To find which of 12 crystals of four elements reaches a volume per atom of 13.68 Å³, to within 0.40 Å³, the candidates go through PET-OMat-S calculations in UPET one at a time. The following table lists the known mean atomic mass of each candidate.

```
candidate	structure	mean atomic mass (u)
Sc3AlGaN5	Cm	30.16
Li2Mn3CuO8	R-3m	26.45
Hf4ZnCdO10	Amm2	65.73
TiSnPbC	P3m1	96.45
ZrTaRuN3	P-6	69.21
Li2TaAsO6	R3	36.57
VCo2MoSi2	Fmm2	53.49
BaSrTi2O6	I4mm	41.67
Ni3Pt2Si3Ge2	P3m1	79.58
TiPdTe2S2	P2/m	78.93
Ba2CdB6O12	R-3	30.66
V4Co4SiGe3	P-43m	57.12
```

The search is guided by earlier results for crystals of four elements, in which a higher mean atomic mass usually came with a larger volume per atom.

1. Calculated first, TiPdTe2S2 yields a volume per atom of 23.12 Å³.
2. That is too high, so the next candidate should have a lower mean atomic mass: Li2Mn3CuO8, at 26.45 u. It gives 10.27 Å³.
3. A linear estimate from the last two results points to a mean atomic mass near 40.38 u. The closest remaining candidate is BaSrTi2O6, with 41.67 u, and its result is 12.93 Å³.
4. A straight-line estimate from the last two runs calls for a mean atomic mass of around 45.96 u. Next comes VCo2MoSi2, the nearest remaining candidate at 53.49 u, which gives 13.93 Å³.

That matches the target of 13.68 Å³ within the tolerance, so the search ends with this crystal.